Out of 11 crystals that contain tantalum, we want the one with a Young's modulus of 128 GPa, within 10 GPa. Calculations use PBEsol in the unnamed code and treat one candidate at a time.

Before starting, it helps to collect what earlier calculations tell us about the volume per atom of each candidate:

```
candidate,volume per atom (Å³)
Sr3TaGa3Si2O14 (P321),13.090
TiTaVN3 (P-6),10.210
TaMo2 (CdI2 type),15.993
TiTaAlRu (P4mm),15.630
Ta2Nb4C3 (P-3m1),13.754
MgZrTa2O8 (P2),11.565
TaV2MoC4 (C2/m),9.684
TiTaNb2C4 (P2/m),10.735
Ta5V3N8 (Amm2),9.732
TaAlN (P4/nmm),12.993
Hf3TaC4 (Pm-3m),11.840
```

In earlier work on crystals that contain tantalum, crystals with a larger volume per atom mostly had a lower Young's modulus. We rely on this trend, within crystals that contain tantalum, to pick the next candidate.

The first candidate is TiTaVN3, and its Young's modulus comes out as 418 GPa.

The value exceeds the target, so Sr3TaGa3Si2O14, with a larger volume per atom of 13.090 Å³, comes next and gives 122 GPa.

We have found the crystal we were looking for, after two runs.